The aim was to find the strain along [0001] under uniaxial stress for which the density of Zn2TeSe (R3m) equals 5.48 g/cm³ to within 0.01 g/cm³. To this end, PBEsol calculations were run with VASP. No runs can be carried out except at 0, +1, +2 and +3 %.

The search was started at 0 %. The result was 5.57 g/cm³.

A value that is too high has been obtained up to this point. Since stretching a crystal usually lowers its density, the setting +2 % is selected next, and the result is 5.51 g/cm³.

Drawing a straight line through the last two points yields about +3.0 % for the target. The next run was therefore performed at +3 %, giving 5.48 g/cm³.

The target of 5.48 g/cm³ is thus met within the tolerance, and the search is ended after three runs.